Finding the pressure that gives K (bcc) the wanted mean nearest-neighbour distance

This entry tracks the search for the pressure that brings the mean nearest-neighbour distance of K (bcc) to 4.2606 Å, within 0.0300 Å, using PBEsol calculations in ABINIT. Keep in mind that results exist only at 0, 1, 2 and 3 GPa.

Starting at 0 GPa, we get 4.5179 Å. So far the result is too high. We know that pressure usually brings the atoms closer together, so the search moves to 2 GPa. That run gives 4.0823 Å. The last two points, joined by a straight line, hit the target at about 1.2 GPa. At 1 GPa, the nearest setting on offer, the result is 4.2423 Å. That counts as a match for the target, and the search ends here after three runs.

All runs mentioned so far are collected below, in the order they were carried out.

```
pressure (GPa)  mean nearest-neighbour distance (Å)
0                                            4.5179
2                                            4.0823
1                                            4.2423
```